## A target mean nearest-neighbour distance among crystals of space group P4/mmm that contain selenium

Let's search 11 crystals of space group P4/mmm that contain selenium for one whose mean nearest-neighbour distance comes to 2.91 Å, within 0.02 Å, calculating one candidate at a time with WC in SIESTA.

The table gives the mean atomic mass for all the candidates, known beforehand.

| candidate | mean atomic mass (u) |
|---|---|
| SnPbTeSe | 133 |
| MgSnSe2 | 75 |
| Zn2TeSe | 84 |
| LiPSe2 | 49 |
| Li4SeS | 23 |
| CaCuSe2 | 65 |
| Sn2SeS | 87 |
| Cd2TeSe | 108 |
| K2TaNbSe6 | 83 |
| Pb2TeSe | 155 |
| Pb4Te2SeS | 149 |

We can lean on earlier results here. For crystals of space group P4/mmm that contain selenium, a higher mean atomic mass mostly comes with a larger mean nearest-neighbour distance.

1. We start with CaCuSe2, whose mean nearest-neighbour distance comes out as 2.58 Å.
2. The result lies below the target. The next candidate therefore has a higher mean atomic mass, namely Cd2TeSe at 108 u, and gives 2.92 Å.

This is the crystal that meets 2.91 Å, and we stop.